Search over biaxial strain in the (100) plane for a target maximum zone-centre phonon frequency without LO shift of BaSr2Ti3O9 (P4/mmm)

The aim is a maximum zone-centre phonon frequency without LO shift of 703.4 cm⁻¹ for BaSr2Ti3O9 (P4/mmm), within 4.0 cm⁻¹, and the biaxial strain in the (100) plane needed for it is determined by calculation (PBEsol, VASP 6.6.1). The choice of setting is confined to 0, +1, +2 and +3 %, as runs cannot be performed anywhere else.

A first run was made at 0 %, giving 766.0 cm⁻¹. As the value from the first run, made at the edge of the available settings, was too high, only settings on one side are left to be considered. The run with +2 % gives 705.1 cm⁻¹. The result lies within the tolerance of the target, and no further runs are made. In total, two runs were required.